# CrMoN2 (P-3m1): setting lattice parameter c by pressure

This search looks for the pressure at which the lattice parameter c of CrMoN2 (P-3m1) comes to 5.4661 Å, to within 0.0010 Å. MACE-MPA-0 calculations, run in MACE. Runs are possible only at 0, 2, 4 and 8 GPa.

The first calculation, at 0 GPa, returns 5.4806 Å.
Current result: too high. Because pressure usually shortens the lattice parameters, 2 GPa is the setting to try next. The run gives 5.4734 Å.
A straight line through the last two runs reaches the target near 4.0 GPa. Nearest available setting 4 GPa gives 5.4667 Å.
This result is close enough to 5.4661 Å, and the search ends.